Finding the biaxial strain in the (0001) plane at which TaReTe2S2 (P3m1) reaches a target strain normal to the plane

The task is to tune the biaxial strain in the (0001) plane for TaReTe2S2 (P3m1) until its strain normal to the plane is 0.8 %, give or take 0.1 %. Each run is a PBE+D3(BJ) calculation in VASP. The available settings are -1.5, -0.75, +0.75 and +1.5 %. No other values can be run.

The search begins at +0.75 %, where the value is -0.3 %. So far the value is too low. Physics helps here: a crystal that is stretched in a plane usually gets thinner across it. The next run therefore uses -0.75 % and gives 0.4 %. From the last two runs, a linear estimate gives about -1.61 %. The closest setting we can use is -1.5 %. This gives 0.8 %. Close enough. The search stops after three runs.